**Finding the biaxial strain in the (100) plane that gives Ta3WC2N2 (Cm) a chosen density**

We want to find the biaxial strain in the (100) plane at which Ta3WC2N2 (Cm) has a density of 14.785 g/cm³, within 0.060 g/cm³. To find it, we use calculations with PBE, carried out in VASP. Calculations are available only at the following settings: -2.4, -1.2, 0, +1.2 and +2.4 %.

Our starting point is −2.4 %, which gives 15.281 g/cm³. The value so far is too high. Since stretching a crystal usually lowers its density, the next setting should lie on the side this indicates, so we try −1.2 %. It gives 14.977 g/cm³. From a straight line through the two most recent results, the target lies at about −0.4 %. So the next run is at 0 %, the nearest available setting. It gives 14.679 g/cm³. The search ends without a matching setting. Between −1.2 % and 0 %, which lie next to each other, the result passes through 14.785 g/cm³, but neither of them comes within the tolerance. Of the two, 0 % is closer, with 14.679 g/cm³. Interpolating linearly, the target would be reached at about −0.4 %.